Selecting from crystals that contain zirconium by formation energy

We search 8 crystals that contain zirconium for a formation energy of −0.678 eV/atom, within 0.070 eV/atom, calculating one candidate at a time with PBEsol in GPAW 26.7.0.

The following table gives the mean nearest-neighbour distance of every candidate, as found in earlier calculations.

| candidate | mean nearest-neighbour distance (Å) |
|---|---|
| BaMgZrHfO6 (I-4) | 2.16 |
| ZrTiPb2O6 (Pmm2) | 2.03 |
| Zr6ZnCu (Pm-3) | 2.76 |
| Zr4Si3Ge5 (Cm) | 2.63 |
| ZrSe2 (Pca2_1) | 2.63 |
| ZrSiGe2O8 (Cmmm) | 1.87 |
| Zr2HfN3 (C2/m) | 2.25 |
| ZrHfSn2O6 (R3m) | 2.06 |

Within crystals that contain zirconium, those with a larger mean nearest-neighbour distance have in earlier results mostly shown a higher formation energy, so the mean nearest-neighbour distance serves as a guide when choosing among the candidates.

Zr6ZnCu is calculated first, and its formation energy is −0.085 eV/atom. The result is too high, so we pick Zr4Si3Ge5, which has a smaller mean nearest-neighbour distance of 2.63 Å. Its calculation gives −0.715 eV/atom. This crystal satisfies the target of −0.678 eV/atom, which ends the search.